Using PBEsol in GPAW, we look for the biaxial strain in the (001) plane at which the minimum direct gap of HfTiO4 (Cmmm) comes to 2.32 eV, with a tolerance of 0.01 eV. Our runs are limited to the settings -1.6, -0.8, 0, +0.8 and +1.6 %.

The first run, at 0 %, gives 2.25 eV. This is too low, and one run does not show which way to move, so we make a second run at -0.8 %. It gives 2.28 eV.

Drawing a straight line through the last two results, we place the target at about -1.87 %. At -1.6 %, the nearest setting we can use, the result is 2.31 eV. Since the value is within the tolerance, the search ends.